# The maximum zone-centre phonon frequency without LO shift of crystals of space group P4/mmm that contain nitrogen and the search for a match

Among 13 crystals of space group P4/mmm that contain nitrogen, we seek one whose maximum zone-centre phonon frequency without LO shift is 564 cm⁻¹, within 10 cm⁻¹. Calculations with PET-OMat-S in UPET 0.3.1 check the candidates one at a time.

Past calculations have worked out the mean nearest-neighbour distance for each of these crystals. The table below collects them.

| candidate | mean nearest-neighbour distance (Å) |
|---|---|
| Ti3NbN4 | 2.1139 |
| Mg6SbPN2 | 2.3013 |
| BaNa2IN | 2.7672 |
| Ta2SiN | 2.4020 |
| Sr6SbPN2 | 2.7791 |
| BaNa2NCl | 2.6510 |
| MgHf2IN3 | 2.2928 |
| ZrHfTi2N4 | 2.1988 |
| Zr2HfTiN4 | 2.2557 |
| Ta2Nb2CN3 | 2.2224 |
| Ba6SbPN2 | 2.9713 |
| Ca6SbPN2 | 2.5871 |
| GaAlN2 | 2.0874 |

The choice follows a trend seen in earlier results for crystals of space group P4/mmm that contain nitrogen. In these crystals, the maximum zone-centre phonon frequency without LO shift mostly falls as the mean nearest-neighbour distance rises. A larger mean nearest-neighbour distance usually means a lower maximum zone-centre phonon frequency without LO shift. Sr6SbPN2 comes first. It gives 423 cm⁻¹. The result is below the target. We turn to a crystal with a smaller mean nearest-neighbour distance: Ta2SiN, at 2.4020 Å. Its result is 491 cm⁻¹. Too low. Ta2Nb2CN3 has a smaller mean nearest-neighbour distance, namely 2.2224 Å, so it comes next. It gives 562 cm⁻¹. That is close enough to 564 cm⁻¹. The search among the crystals ends here.